Finding the strain along [11-20] under uniaxial stress that gives MgZnO2 (P3m1) the wanted transverse strain

Task: find the strain along [11-20] under uniaxial stress at which the transverse strain of MgZnO2 (P3m1) reaches 1.0 %, within 0.1 %. We answer this with r2SCAN calculations in VASP. Only the settings -3, -1.5, +1.5 and +3 % can be used for the runs.

First we calculate at +3 %. This gives -1.2 %. The value so far is too low. Since a crystal that is stretched in one direction usually shrinks across it, we move to -1.5 %. It gives 0.5 %. We draw a straight line through the last two results. It meets the target at about -2.8 %. We run at -3 %, the closest setting we have, and get 1.0 %. This is close enough to 1.0 %. We stop after three runs.